We determine the share of Ba replaced by Sr at which the mean nearest-neighbour distance of BaO2 (I4/mmm) reaches 1.8443 Å within 0.0007 Å, using PBEsol calculations in the unnamed plane-wave code. Runs are available at 25, 50, 75 and 100 % and at no intermediate values.

The first run, at 50 %, gives 1.8509 Å.

This is too high, and one run does not indicate the direction, so a second run at 25 % follows. It gives 1.8558 Å.

The linear estimate from the last two runs is about 84 %. At 75 %, nearest to it, the result is 1.8441 Å.

With 1.8441 Å at 75 %, the target of 1.8443 Å is reached in three runs.

Below, the runs appear in the order in which they were made.

| share replaced (%) | mean nearest-neighbour distance (Å) |
|---|---|
| 50 | 1.8509 |
| 25 | 1.8558 |
| 75 | 1.8441 |